Matching a target effective electron mass within crystals that contain oxygen

The question is which of 12 crystals that contain oxygen reaches an effective electron mass of 0.30 mₑ within 0.03 mₑ. Each candidate gets its own PW91 calculation in SIESTA. The geometries come from an earlier relaxation with PBE.

Earlier calculations give the following band gap for the candidates:

| candidate | band gap (eV) |
|---|---|
| Ca3Zr2HfO9 (P-3m1) | 3.320 |
| SiO2 (Pna2_1) | 6.003 |
| In3BiO6 (R3) | 1.717 |
| AlAsO3 (R3m) | 3.726 |
| NaScSn2O6 (I-42m) | 1.339 |
| Hf2SiGeO8 (I-4) | 4.317 |
| AlInCdO4 (R3m) | 0.917 |
| ZnSn2PbO6 (Cm) | 1.949 |
| Li2NbBiO6 (R3) | 1.441 |
| Ba4ZnCd3Se4O4 (Pm) | 0.648 |
| LaYSc2O6 (P-3m1) | 3.223 |
| SrLa2SnO6 (R32) | 1.634 |

The choice is guided by earlier results for crystals that contain oxygen, where a larger band gap has mostly come with a larger effective electron mass. For SrLa2SnO6, the first candidate, I get 0.55 mₑ. The result is too high. Next is Ba4ZnCd3Se4O4, whose band gap is smaller at 0.648 eV, and it gives 0.28 mₑ. This is the crystal I was looking for.